**BaCaTi2O6 (P4/mmm) and the strain along [001] under uniaxial stress needed for a target density**

This search asks which strain along [001] under uniaxial stress gives BaCaTi2O6 (P4/mmm) a density of 4.938 g/cm³, to within 0.005 g/cm³. Each step is a PBE calculation in the unnamed plane-wave code. Only the settings -2, -1, 0, +1 and +2 % are available for calculation.

We start at 0 % and obtain 4.966 g/cm³. The value so far is too high. Since stretching a crystal usually lowers its density, the next run moves to +2 %, which gives 4.915 g/cm³.

A straight line through the last two runs reaches the target at about +1.1 %. The nearest available setting is +1 %, and it gives 4.941 g/cm³. That meets the target of 4.938 g/cm³ within the tolerance, so no further runs are needed.